We want the share of In replaced by Al at which the mean nearest-neighbour distance of In2O3 (R-3c) reaches 1.8681 Å, within 0.0100 Å. MACE-MPA-0 calculations in MACE answer this. We restrict the search to the settings we can compute, which are 0, 25, 50, 75 and 100 %.

At 0 % the calculation gives 2.1560 Å. The first run used a setting at one end of the range and gave a value that is too high. Only settings on one side remain. The next run therefore uses 25 %, which gives 2.0124 Å. The last two runs give a linear estimate of about 50 %. We choose 50 %, the closest setting, and find 1.9475 Å.

We draw a straight line through the last two results. It hits the target near 81 %. We run at 75 %, the closest setting, and get 1.9083 Å. The change helps, but too little. The next run goes further, to 100 %, and yields 1.8726 Å. That is close enough to 1.8681 Å, and we stop here after five runs.